Calculations with LDA in CP2K were used to find the share of Al replaced by Sc giving AlN (zinc blende) a Poisson's ratio of 0.24, within 0.01. No runs were possible between or beyond the listed settings, which were 0, 25, 50, 75 and 100 %.

A first run at 50 % gave 0.35. Too high so far. One run alone could not show the direction, and a second was made at 75 %, with 0.36. This moved away from the target, so the search turned to the other side, at 25 %, which gave 0.31. This moved toward the target without reaching it, so the search went further, to 0 %, which gave 0.24. The value lay within the tolerance, which ended the search.

Each run described above appears below, in the order in which it was made.

```
share replaced (%)  Poisson's ratio
50                             0.35
75                             0.36
25                             0.31
0                              0.24
```